For Na2PtO3 (Fddd), the biaxial strain in the (001) plane is varied until the minimum direct gap reaches 1.652 eV within 0.005 eV. All runs use PBE in VASP. Only the settings -3, -2, -1 and 0 % are supported for runs.

The initial run is made at 0 % and gives 1.546 eV. With the first run at an end of the range and its value too low, only one direction is left to explore. The workflow continues with -2 %: 1.637 eV.

Not far enough yet, so the search continues in the same direction to -3 %, which gives 1.650 eV. This is within the tolerance of the target, and the search ends after three runs.